Finding the right biaxial strain in the (0001) plane for the volume per atom of WMoTe3Se (P3m1)

Our aim was to tune the biaxial strain in the (0001) plane until the volume per atom of WMoTe3Se (P3m1) came within 0.04 Å³ of 23.25 Å³. All runs were done in VASP with rev-vdW-DF2. Only the settings -2.4, -1.6, -0.8 and 0 % were possible for the runs.

The run at 0 % comes out at 24.10 Å³. So far the value is too high. We know that stretching a crystal usually gives it more volume, so the next step was -0.8 %, which gave 23.81 Å³. Drawing a straight line through the last two results puts the target near -2.34 %, so we ran the closest available setting, -2.4 %, and got 23.23 Å³. This is close enough to 23.25 Å³, and we are done after three runs.